Our goal was a minimum direct gap of 1.177 eV, within 0.007 eV, for TiSi2C3 (P3m1). The question was which biaxial strain in the (0001) plane gave this, and we found out by calculation with PBEsol in GPAW 26.7.0 with local orbitals. We restricted ourselves to -2.25, -1.5, -0.75 and 0 %, because no calculations could be carried out at any other setting.

At −2.25 %, the first calculation gave 1.036 eV. We had started at one end of the range, and the result there was already too low. Because no setting lay further out on that side, the search could only continue in the other direction. The next run used −0.75 % and returned 1.122 eV. From the last two points, a straight line gave about +0.21 % for the target. The nearest available setting was 0 %. It gave 1.176 eV. This met the target of 1.177 eV within the tolerance, so we stopped.